# Share of Se replaced by S and the mean nearest-neighbour distance of PbSe (rock salt)

The share of Se replaced by S is sought at which the mean nearest-neighbour distance of PbSe (rock salt) comes to 2.956 Å, within 0.005 Å. The mean nearest-neighbour distance is calculated with PBEsol in VASP. Restriction: the setting is limited to 0, 25, 50, 75 and 100 %.

The first run is at 50 % and gives 3.006 Å. Since the value is too high and one run cannot show the direction, the next run is at 25 %. It gives 3.030 Å. Wrong direction. Next run on the other side, at 100 %: 2.954 Å. The result lies within the tolerance around the target 2.956 Å. The search stops after three runs.